The mean nearest-neighbour distance should be 2.887 Å, within 0.040 Å. Candidates: 8 crystals of space group Fm-3m, calculated in turn with PBE+D3 in SIESTA 5.4.2.

Each candidate's mean atomic mass is known in advance, as follows:

| candidate | mean atomic mass (u) |
|---|---|
| Rb2CaMgF6 | 34.93 |
| Cs2GeF6 | 50.27 |
| Na6CdBr8 | 59.31 |
| Cs2InCuI6 | 120.56 |
| Na6CdCl8 | 35.60 |
| SrCaSn2O6 | 46.11 |
| Na6CdI8 | 84.37 |
| Cs2LiBiBr6 | 96.12 |

Earlier results for crystals of space group Fm-3m show that those with a higher mean atomic mass mostly have a larger mean nearest-neighbour distance. This guides the choice of the next candidate.

Starting with Cs2LiBiBr6: 3.003 Å.

Too high. Na6CdI8, whose mean atomic mass is 84.37 u, is lower in mean atomic mass and gives 3.122 Å.

The result for Na6CdI8 moved away from the target, against the rule of thumb. Mean atomic mass is not all that counts. The search continues. To bring the value down, Na6CdBr8 is chosen for its lower mean atomic mass (59.31 u). Result: 2.902 Å.

The result is close enough to 2.887 Å, and the search ends with this crystal.